## The Drude plasma energy of Pt (fcc) as a function of biaxial strain in the (001) plane

We seek the biaxial strain in the (001) plane for which the calculated Drude plasma energy of Pt (fcc) equals 9.022 eV within 0.010 eV. All runs use LDA in FLEUR. Structural relaxation preceded the calculations and was done with PBEsol. The setting can take only the values -1.2, 0, +1.2 and +2.4 %, and each run uses one of these.

We begin at 0 %, which yields 8.892 eV. This is too low. One run does not show which direction to take, so a second run is made at -1.2 %, giving 9.016 eV. This agrees with the target of 9.022 eV to within the tolerance, which ends the search after two runs.